We search 14 crystals that contain zirconium for one with a band gap of 4.156 eV to within 0.200 eV, computing each candidate in turn with HSE06 in VASP. The following table gives the known mean atomic mass of every candidate.

```
candidate     structure  mean atomic mass (u)
ZrSO             P4/nmm                  46.4
ZrSnO4           I4_1md                  45.7
ZrO2             Pca2_1                  41.1
Ba2ZrO4          I4/mmm                  61.4
ZrTiO4             Pmma                  33.8
ZrHfO4           I4_1/a                  55.6
BaZrN2           P4/nmm                  64.1
Ba3Zr2HfO9        P-3m1                  61.1
ZrO2           I4_1/amd                  41.1
ZrTeO            P4/nmm                  78.3
Zr2Hf2SeS7           Cm                  70.2
ZrS         zinc blende                  61.6
ScZrTaO6         P4_2nm                  45.9
ZrO2           P4_2/nmc                  41.1
```

The choice of the next candidate follows a trend seen in earlier results for crystals that contain zirconium: a higher mean atomic mass mostly accompanies a smaller band gap. Starting with ZrS, we obtain a band gap of 0.000 eV. The result falls short of the target. We turn to ZrO2 (Pca2_1), whose mean atomic mass is lower at 41.1 u, and obtain 5.545 eV. The last two results, joined by a straight line, point to a mean atomic mass of roughly 46.2 u. ZrSO, with 46.4 u, is nearest among those left and returns 1.616 eV. Since the value lies below the target, we choose ZrSnO4, a crystal with a lower mean atomic mass (45.7 u). It returns 4.109 eV. With the target of 4.156 eV met, this crystal is the one sought, found after four runs.